For HfSiC2 (P-4m2) we set out to find the strain along [100] under uniaxial stress at which its volume per atom reaches 13.24 Å³, within 0.01 Å³, by calculation with PBE in GPAW. The set of settings we were able to run comprises -3, -2, -1 and 0 % and nothing else.

The first run, at 0 %, gave 13.31 Å³. The value obtained so far was too high, and since stretching a crystal usually gives it more volume, the search moved to −1 %, which gave 13.24 Å³. The run at −1 % gave 13.24 Å³, which satisfies the target of 13.24 Å³. In total the search took two runs.